This experiment determines, with CHGNet 0.3.0 in the chgnet package, the strain along [1-100] under uniaxial stress at which CsScMo2O8 (P-3m1) has a uniaxial stress within 0.040 GPa of 0.241 GPa. The protocol allows calculations at -1, -0.5, +0.5 and +1 % and at no intermediate or further settings.

First setting: −0.5 %. Result: −0.228 GPa.

At this stage the result is too low, and more stretching needs more tensile stress. Setting +1 % is therefore run next. It gives 0.408 GPa.

The last two runs, joined by a straight line, place the target at about +0.61 %. At +0.5 %, the nearest setting available, the result is 0.228 GPa.

The value is within the tolerance, which ends the search after three runs.

For reference, the complete set of runs is given below in the order of execution.

| strain (%) | uniaxial stress (GPa) |
|---|---|
| −0.5 | −0.228 |
| 1 | 0.408 |
| 0.5 | 0.228 |